Protocol: the share of S replaced by Se needed for a target band gap of BiSI (Pnma)

Aim: the share of S replaced by Se that brings the band gap of BiSI (Pnma) to 2.412 eV, within 0.020 eV. Method: HSE06+D3(BJ) in VASP 6.6.1. Before these calculations, I had relaxed the crystal structures with r2SCAN. The protocol allows runs at 0, 25, 50, 75 and 100 % and at no other settings.

My first calculation is at 75 %, with a result of 2.260 eV. Too low so far. Since a single point does not tell me the direction, I run at 50 % as well and obtain 2.275 eV. I continue further in the same direction, to 0 %. The result is 2.583 eV. Drawing a straight line through the last two runs puts the target at roughly 28 %. I take 25 %, the nearest available, and get 2.409 eV. The result lies within the tolerance. I end the search after four runs.

All runs described so far are summarized below in the order in which I carried them out.

\begin{tabular}{lr}
\hline
share replaced (\%) & band gap (eV) \\
\hline
75 & 2.260 \\
50 & 2.275 \\
0 & 2.583 \\
25 & 2.409 \\
\hline
\end{tabular}